For Nb2AlC (P6_3/mmc), we are looking for the pressure that gives a density of 6.71 g/cm³ within 0.02 g/cm³. Each run is a PET-OMAD-S calculation in UPET 0.3.1. For now, the set of settings we can run is limited to 0, 2, 4 and 6 GPa.

We started at 0 GPa and got 6.51 g/cm³.
Our current value is too low, and pressure raises the density. That tells us which side to search, so the next setting was 4 GPa, giving 6.66 g/cm³.
From the last two points, a straight line hits the target at roughly 5.3 GPa. The closest setting on offer is 6 GPa, with a result of 6.74 g/cm³.
This search finds no suitable setting. The results for 4 GPa and 6 GPa, which are neighbours, enclose 6.71 g/cm³ without either falling inside the tolerance. 6 GPa gets closest, with 6.74 g/cm³, and a linear interpolation suggests about 5.2 GPa would be needed.